The task is to find, among 11 crystals of space group R-3, one whose band gap equals 3.64 eV within 0.20 eV. Each candidate is calculated in turn with FLEUR at the WC level. The geometries used here had been relaxed with PBEsol.

The candidates are listed below together with their known mean atomic mass.

```
candidate  mean atomic mass (u)
ScInO3                     41.6
Li2NbSbO6                  32.5
FeCo6                      58.5
YAlO3                      32.8
ZnMoO3                     41.9
MgTiO3                     24.0
Li8HfO6                    22.0
MnSnO3                     44.3
Ba2TaBiO6                  76.1
ZnSnO3                     46.4
MgSiO3                     20.1
```

In earlier results for crystals of space group R-3, the mean atomic mass and the band gap mostly change in opposite directions: a higher mean atomic mass is accompanied by a smaller band gap. The choice of candidates follows this trend.

1. A first calculation is made for Ba2TaBiO6, giving 2.47 eV.
2. The value falls short of the target. Next, FeCo6 is chosen for its lower mean atomic mass (58.5 u), and 0.00 eV is obtained.
3. The result for FeCo6 moved away from the target, contrary to the rule of thumb, so the mean atomic mass is evidently not the only factor. The search is continued. As the value lies below the target, Li2NbSbO6 is selected, having a lower mean atomic mass of 32.5 u. It gives 2.85 eV.
4. A straight line through the last two results puts the target at a mean atomic mass of about 25.3 u. Of the candidates left, MgTiO3 comes nearest, at 24.0 u. It gives 3.62 eV.

The target, 3.64 eV, is met by this crystal, which is therefore the one sought.